Goal: among 8 sheets that contain palladium, find one with an energy above the bulk of 0.45 J/m² (tolerance 0.01 J/m²). Each candidate is calculated separately in VASP at the PBE+D3(BJ) level. The table below gives the mean nearest-neighbour distance of the candidates as found in earlier calculations.

```
candidate	form	mean nearest-neighbour distance (Å)
Nb2PdS6	2 layers	2.400
TaNbPdS6	2 layers	2.401
Ta2PdSe4S2	2 layers	2.465
Nb2PdS3O3	single layer	2.167
ScPd5I2	2 layers	2.741
Nb2PdSe3S3	2 layers	2.460
ZrPdWS6	2 layers	2.403
TiPd2Te4Se2	single layer	2.653
```

Among sheets that contain palladium, a larger mean nearest-neighbour distance mostly goes with a higher energy above the bulk, according to earlier results. The choice follows this. The first calculation, for Nb2PdSe3S3, gives 0.55 J/m². Since the value is too high, a crystal with a smaller mean nearest-neighbour distance is chosen next. This is Nb2PdS3O3, with 2.167 Å, and it gives 0.43 J/m². The result is below target. Next comes Nb2PdS6, whose mean nearest-neighbour distance is larger at 2.400 Å, and it gives 0.54 J/m². Stopping here. Between 2.167 Å and 2.400 Å is where the mean nearest-neighbour distance of the wanted crystal should be, judging by the results and the search rule, yet every remaining candidate falls outside that range. Nb2PdS3O3 came closest, with 0.43 J/m². The target was 0.45 J/m².